Choosing the pressure for a desired mean nearest-neighbour distance in Mn2CoNi (Pmmm)

At which pressure does the mean nearest-neighbour distance of Mn2CoNi (Pmmm) come to 2.468 Å, within 0.003 Å? This is determined here with PBE calculations carried out in Quantum ESPRESSO. It should be kept in mind that the runs are restricted to the settings 0, 4, 8 and 12 GPa.

The search begins at 0 GPa, where the result is 2.490 Å.

So far the value is too high. Since pressure usually brings the atoms closer together, the next setting should lie on the side that corrects this, and 4 GPa was chosen. It gave 2.470 Å. This is close enough to the target to end the search, which took two runs in total.